This search targets a density of 5.460 g/cm³, within 0.010 g/cm³, for NaLiTaNbO6 (R3), varying the strain along [0001] under uniaxial stress. All runs use MACE-MPA-0+D3(BJ) in MACE. Calculations are available only at the following settings: 0, +1.2, +2.4 and +3.6 %.

Run 1 is made at 0 % and gives 5.483 g/cm³.

It is known that stretching a crystal usually lowers its density. As the value was too high, the search moved to +2.4 %, and the result was 5.376 g/cm³.

With the target between the results at 0 % and +2.4 %, +1.2 % is chosen next. The result is 5.430 g/cm³.

Neither 0 % nor +1.2 % gives a result within the tolerance of the target value, although the target of 5.460 g/cm³ lies between their results and no setting lies between them. The best available result is 5.483 g/cm³, at 0 %. By linear interpolation, the target would be reached near +0.5 %.